The question is simple: for which pressure does the minimum optical phonon frequency of Ca3WO6 (R-3) come to 102.0 cm⁻¹, within a margin of 0.5 cm⁻¹? Calculations with PBEsol in VASP 6.6.1 supply the answer. Any answer has to come from a short list, since runs are available at 0, 4, 8 and 16 GPa and nowhere in between.

The first run, at 8 GPa, gives 97.7 cm⁻¹.

The result lies below the target. To learn which way to move, we need a second point, so the next run is at 4 GPa. It comes out at 100.1 cm⁻¹.

Drawing a straight line through the two most recent results puts the target near 0.8 GPa. We run at 0 GPa, the closest setting on offer, and get 101.8 cm⁻¹.

That is within the tolerance, so the search stops here.